### Biaxial strain in the (0001) plane as a means to set the band gap of In4Se3S (P3m1)

The aim here is to find the biaxial strain in the (0001) plane that gives In4Se3S (P3m1) a band gap of 0.55 eV, within 0.03 eV. All runs use PBE+D3(BJ), in VASP. The available runs are limited to -2, -1, 0 and +1 %.

The search starts at 0 %. This gives 0.37 eV. This is below the target. A second run, at +1 %, is needed to find the direction. It gives 0.20 eV. A straight line through the last two points crosses the target at about −1.1 %. The run at −1 %, the nearest setting, gives 0.55 eV. The result is close enough to the target. The search took three runs.